For Cu2SiSe3 (Cc), the biaxial strain in the (100) plane is varied until the mean nearest-neighbour distance comes to 2.3767 Å within 0.0020 Å. Method: PET-OMat-S, program: UPET. Calculations can be carried out at 0, +1.5, +3 and +4.5 % and at no other settings.

At 0 %, 2.3458 Å is obtained.
Because stretching a crystal usually moves its atoms apart, and the value obtained so far is too low, the search was moved to +3 %. This run gave 2.3694 Å.
A straight line through the last two runs reaches the target at about +3.9 %. The nearest available setting, +4.5 %, gives 2.3769 Å.
This meets the target of 2.3767 Å within the tolerance. No further runs were made.